Target: a formation energy of −0.42 eV/atom, within 0.06 eV/atom, for one of 10 crystals that contain bismuth. Calculations are done one at a time with PBEsol in VASP 6.6.1.

The table below gives the volume per atom of the candidates as found in earlier calculations.

```
candidate     structure  volume per atom (Å³)
EuZn2BiP           P3m1                  22.8
GaBiO3              R-3                  14.4
CuBiSeO          P4/nmm                  16.9
SrBi2S6           P-31m                  27.3
GaInBiP            P3m1                  28.1
AlGa3Bi2As2        Cmm2                  27.0
LiPd2Bi           Pm-3m                  16.6
NaTiSnBiO6           R3                  12.2
NaBiTeSe           P3m1                  34.6
BaBi3        Cu3Au type                  32.4
```

Earlier results for crystals that contain bismuth show that those with a larger volume per atom mostly have a higher formation energy. This guides the choice.

Run 1 is GaInBiP. Result: 0.06 eV/atom.

Since the value is too high, a crystal with a smaller volume per atom is chosen next. This is EuZn2BiP, with 22.8 Å³, and it gives −0.46 eV/atom.

Close enough to −0.42 eV/atom, so this crystal is the answer. Stopped after two runs.